# Determination of the pressure at which CoPt (P4/mmm) attains a target change in volume per atom

The aim was to find the pressure for which the change in volume per atom of CoPt (P4/mmm) equals −2.549 % to within 0.090 %. To this end, MEAM calculations were run with LAMMPS 22 Jul 2025. The accessible settings are restricted to 1.5, 3, 4.5 and 6 GPa, and no runs are possible at any other value.

The starting point was 4.5 GPa, for which −1.917 % was found.

The first value lies above the target. To establish which way to proceed, a second run was carried out at 3 GPa. The result was −1.300 %.

Drawing a straight line through the last two points yields about 6.0 GPa for the target. The next run was therefore performed at 6 GPa, giving −2.515 %.

The target of −2.549 % is thus met within the tolerance, and the search is ended after three runs.